### BP (wurtzite): tuning the minimum direct gap through the biaxial strain in the (11-20) plane

The question is this. At which biaxial strain in the (11-20) plane does the minimum direct gap of BP (wurtzite) reach 2.384 eV, within 0.020 eV? Calculations with PBEsol in Quantum ESPRESSO will answer it. Only the settings 0, +0.8, +1.6 and +2.4 % can be computed. Values between them are not available.

The search starts at 0 %, which gives 2.690 eV.

The value from the first run is too high. That run used the outermost setting, so nothing lies further in that direction. We therefore turn to +0.8 %, and obtain 2.606 eV.

A straight line through the last two runs reaches the target at about +2.91 %. The nearest available setting is +2.4 %. It gives 2.378 eV.

This is within the tolerance. No further run is needed.